Target: a mean nearest-neighbour distance of 2.5350 Å for Cd2SeS (I2_12_12_1), within 0.0020 Å. Variable: biaxial strain in the (001) plane. Method: Stillinger-Weber in LAMMPS. The available settings are limited to -2, -1, 0, +1 and +2 %.

Starting at 0 %, the calculation gives 2.5559 Å. The last result was too high. Given that stretching a crystal usually moves its atoms apart, −2 % is chosen next. It yields 2.5361 Å. This is within tolerance. The search ends.